## Tuning the volume per atom of Sc3TaO7 (C222_1) by adjusting the biaxial strain in the (010) plane

The question here is at which biaxial strain in the (010) plane the volume per atom of Sc3TaO7 (C222_1) reaches 11.509 Å³, within 0.030 Å³. We answer it with PBEsol calculations in VASP. We were able to run the calculations at -0.8, 0, +0.8 and +1.6 %, and at no other settings.

Starting at 0 %, we obtain 11.557 Å³. With the value too high, the choice of the next setting follows from the fact that stretching a crystal usually gives it more volume. Accordingly, -0.8 % is tried next, and it yields 11.424 Å³. The search ends without a setting inside the tolerance. The target of 11.509 Å³ falls between the results for -0.8 % and 0 %, which are adjacent among the available settings, yet both miss it. 0 % comes closest, with 11.557 Å³. Interpolating linearly between the two gives an estimate of about -0.29 %.